Target: a uniaxial stress of −2.22 GPa for Mg2Zn2CdO5 (R3m), within 0.20 GPa. Setting varied: strain along [11-20] under uniaxial stress. Each run is calculated with PBE in VASP 6.6.1. Calculations can be performed at -2, -1, +1 and +2 % only.

At −1 %, the first run yields −1.06 GPa. It is known that more stretching needs more tensile stress. As the value so far is too high, −2 % is the appropriate next setting. It yields −2.16 GPa. With this result inside the tolerance, the workflow finishes after two runs.